For InAs (zinc blende), we search for the share of In replaced by B that brings the bulk modulus to 93.1 GPa within 4.0 GPa. Each run is a PBEsol calculation in Quantum ESPRESSO 7.5. Only the settings 0, 25, 50, 75 and 100 % can be computed, and the search is restricted to these values.

Our starting point is 100 %, which gives 141.0 GPa. Because the first run already sat at the end of the range and came out too high, every remaining setting lies on one side of it. We therefore continued with 50 % and obtained 82.9 GPa.

The target lies between the results at 50 % and 100 %, so we try 75 %, which lies between them. It gives 103.7 GPa. No setting reaches the target of 93.1 GPa within the tolerance. The neighbouring settings 50 % and 75 % give results on either side of it, but neither is close enough. The closest is 50 %, with 82.9 GPa. A straight line between the two results reaches the target at about 62 %.